We sought the strain along [110] under uniaxial stress at which the volume per atom of ScInN2 (P4/mmm) reached 12.106 Å³ to within 0.010 Å³, using PBEsol calculations in the unnamed code. The search was limited to the settings for which runs were possible, namely 0, +1.2, +2.4 and +3.6 %.

At 0 %, the first result was 11.902 Å³. So far the value had been too low. As stretching a crystal usually gives it more volume, the search continued at +2.4 %, where the result was 12.036 Å³. From a straight line through the last two points, the target lay at about +3.7 %. The run at +3.6 %, the nearest setting, gave 12.107 Å³. It was within the tolerance, so the search stopped there.